Searching crystals of space group I4_1/amd for a target maximum zone-centre phonon frequency without LO shift

This page records a search among 10 crystals of space group I4_1/amd for a maximum zone-centre phonon frequency without LO shift of 490 cm⁻¹, with a tolerance of 20 cm⁻¹. Each candidate is calculated in turn with PBEsol in Quantum ESPRESSO.

Earlier calculations give the following bulk moduli for the candidates.

| candidate | bulk modulus (GPa) |
|---|---|
| ScSbO4 | 148 |
| YVSe4 | 51 |
| LiYO2 | 106 |
| YTaO4 | 138 |
| ScAsO4 | 156 |
| ScPO4 | 166 |
| ZrSiO4 | 221 |
| LiInO2 | 103 |
| SnO2 | 153 |
| ScNO4 | 132 |

Previous results for crystals of space group I4_1/amd point to a trend: a higher bulk modulus mostly comes with a higher maximum zone-centre phonon frequency without LO shift. The search follows this trend. The first candidate is YTaO4, and its maximum zone-centre phonon frequency without LO shift comes out as 926 cm⁻¹. Too high, then, so we look for a lower bulk modulus and pick YVSe4 (51 GPa). The result is 394 cm⁻¹. The value falls short of the target, which points to a higher bulk modulus. The next candidate is LiYO2, with 106 GPa, giving 503 cm⁻¹. This crystal is the one sought, which ends the search after three runs.